The pressure that brings ScN (rock salt) to a chosen lattice parameter a

Which pressure puts the lattice parameter a of ScN (rock salt) at 4.423 Å, allowing 0.002 Å either way? Runs with LDA in VASP 6.6.1 provide the answer. The calculations could be run only at 0, 2, 4 and 6 GPa.

The first run, at 0 GPa, gives 4.435 Å. The value stands too high at this point. Because pressure usually shortens the lattice parameters, the right move is clear. The search goes to 4 GPa. There it finds 4.410 Å. By a linear estimate, the target lies near 1.9 GPa. The next run uses the closest setting, 2 GPa. It returns 4.422 Å. This meets the target closely enough, and the search ends.